**Searching indium vacancies for a chosen defect formation energy**

Here we look for a crystal with a defect formation energy of 2.277 eV, within 0.200 eV, among 10 indium vacancies. One candidate at a time is calculated with PBEsol using VASP 6.6.1.

From earlier calculations we already know the outward shift of the neighbours of each candidate. The table lists them.

```
candidate   crystal structure                                       defect  mean outward shift of neighbours (Å)
MnIn2FeO6               P-6m2                 In vacancy, cell of 29 atoms                                   0.3
Al3InSb4                 Amm2                 In vacancy, cell of 31 atoms                                  -0.4
In5Sb2As3                 R3m   In vacancy (site 1 of 5), cell of 29 atoms                                  -0.7
Ga2In3As5                 R3m   In vacancy (site 2 of 3), cell of 29 atoms                                  -0.4
ScAl2In3N6               P3m1   In vacancy (site 2 of 3), cell of 35 atoms                                   0.1
Al2In2BAs5                 Cm   In vacancy (site 2 of 2), cell of 29 atoms                                  -0.4
GaInAsP                  P3m1                 In vacancy, cell of 35 atoms                                  -0.4
GaIn3As3P                Pmm2  In vacancy (next to 4 As), cell of 31 atoms                                  -0.4
Al2InN3                  P3m1   In vacancy (site 1 of 2), cell of 35 atoms                                   0.0
AlInO3                    R32                 In vacancy, cell of 39 atoms                                   0.1
```

Here a trend helps: among indium vacancies, a larger outward shift of the neighbours mostly goes with a higher defect formation energy, according to earlier results. This guides which candidate to try next.

1. We begin with the In vacancy in Al2InN3. Its calculated defect formation energy is 5.866 eV.
2. Because the result is too high, we choose the In vacancy in In5Sb2As3, whose outward shift of the neighbours of -0.7 Å is smaller. Its result is 2.038 eV.
3. Because the result is too low, we choose the In vacancy in Al3InSb4, whose outward shift of the neighbours of -0.4 Å is larger. Its result is 2.259 eV.

Here we have found the crystal we wanted, after three runs.